I was looking for one among 11 crystals of space group I4/mmm with a density of 3.1 g/cm³, to within 0.3 g/cm³. Each candidate was calculated in turn in the unnamed plane-wave code using PBE. The table below gives the known mean atomic mass of each candidate.

| candidate | mean atomic mass (u) |
|---|---|
| Ta | 180.95 |
| Mg3Cd2S5 | 45.80 |
| Ru2Sn | 106.95 |
| Bi2Te | 181.85 |
| Al2BN3 | 17.80 |
| Al2C | 21.99 |
| Pd2Ru | 104.64 |
| KTaSe2 | 94.50 |
| InCd2 | 113.21 |
| Zr4Ag | 94.55 |
| Ti4B | 40.46 |

Earlier results for crystals of space group I4/mmm showed that those with a higher mean atomic mass mostly had a higher density, so I used that to guide the choice.

My first pick was KTaSe2, with a result of 4.5 g/cm³. Since the value was too high, I went for Mg3Cd2S5, with a lower mean atomic mass of 45.80 u. It came out at 4.0 g/cm³. The result was above the target, so the next candidate needed a lower mean atomic mass. I chose Ti4B (40.46 u), which gave 3.9 g/cm³. That was too high, so I took a crystal with a lower mean atomic mass next: Al2C, with a mean atomic mass of 21.99 u. It gave 3.1 g/cm³. That was within the tolerance of the target, so this crystal was the one I was looking for.